### Finding the biaxial strain in the (001) plane at which Cs2SnCl6 (Fm-3m) reaches a target density

The question addressed here is which biaxial strain in the (001) plane brings the density of Cs2SnCl6 (Fm-3m) to 3.397 g/cm³, to within 0.006 g/cm³, and it is answered by a series of r2SCAN calculations with the unnamed code. The setup permits computations at -1.2, 0, +1.2 and +2.4 %, and no further settings are included in the series.

At 0 %, the starting point of the search, the result is 3.446 g/cm³. As the current result is too high and stretching a crystal usually lowers its density, the search continues on the side this indicates, with +1.2 %. That run gives 3.401 g/cm³. This lies within the tolerance around the target of 3.397 g/cm³, so the search ends here after two runs.